The band gap of Si4SnC5 (P3m1) should reach 1.634 eV, within 0.010 eV. The strain along [1-100] under uniaxial stress needed for this is found by GFN1-xTB calculations in tblite 0.8.0. The available settings are limited to -3, -2, -1 and 0 %.

We start at 0 % and obtain 1.777 eV.

With the value of the first run too high at the extreme setting, the search can proceed in one direction only. It continues with -1 %, giving 1.707 eV.

A straight line through the last two runs reaches the target at about -2.0 %. The nearest available setting, -2 %, gives 1.634 eV.

With the target of 1.634 eV met within tolerance, no further run is needed. The search took three runs.